Screening crystals that contain germanium for a specified minimum direct gap

The question was which of 14 crystals that contain germanium has a minimum direct gap of 3.5 eV, within 0.1 eV. The minimum direct gap was calculated with PBEsol in GPAW, for one candidate at a time. The table below gives the mean nearest-neighbour distance for each candidate, as obtained in earlier calculations.

```
candidate	mean nearest-neighbour distance (Å)
BaGeO3 (P6_3mc)	2.10
Si3Ge (Pmn2_1)	2.36
MgCdGeSnO6 (R3)	1.98
CsGeI3 (R3m)	3.09
Cs3CuGe4 (Pmmn)	2.89
RuGe (zinc blende)	2.35
Hf5GeN8 (R-3m)	2.08
HfGeTe4 (Cmc2_1)	2.73
HfTiGe2O8 (I-4)	1.84
CsNaGeH6 (F-43m)	1.92
SiGeO4 (P321)	1.68
MgGeO3 (Cmcm)	1.94
HfTiGe2O8 (Pm)	1.82
SiGe5 (P3m1)	2.43
```

Earlier results for crystals that contain germanium show that those with a larger mean nearest-neighbour distance mostly have a smaller minimum direct gap, and this was used to guide the choice of candidates.

First, CsNaGeH6 was calculated, with a result of 1.1 eV. Too low, so the search moved to a smaller mean nearest-neighbour distance, choosing HfTiGe2O8 (Pm) at 1.82 Å. It gave 3.5 eV. This agrees with the target of 3.5 eV within the tolerance, and the search was concluded with this crystal. In total, two runs were made.